**Finding the biaxial strain in the (001) plane that gives Co9Cu5 (Amm2) a chosen volume per atom**

For Co9Cu5 (Amm2), the volume per atom should reach 11.54 Å³, within 0.02 Å³. The task is to find the biaxial strain in the (001) plane at which this happens. Each run is a SevenNet-0 calculation in SevenNet 0.13.0. Results can be computed for 0, +1.2, +2.4 and +3.6 %, but not for any other setting.

A first run is made at +2.4 %. It gives 11.42 Å³. So far the result is too low. Since stretching a crystal usually gives it more volume, the next setting should be +3.6 %. The run with +3.6 % gives 11.54 Å³. This value is close enough to 11.54 Å³. No further runs are needed.